Which strain along [001] under uniaxial stress gives Ta2NbAl9 (Fmmm) a volume per atom of 15.667 Å³ within 0.010 Å³? Runs with PBEsol in CP2K answer this. The available settings are limited to -0.8, 0, +0.8 and +1.6 %.

At 0 % the value is 15.762 Å³.

-0.8 % comes next, because the value is too high and stretching a crystal usually gives it more volume. It yields 15.667 Å³. That matches 15.667 Å³ within tolerance, and the search stops here, after two runs.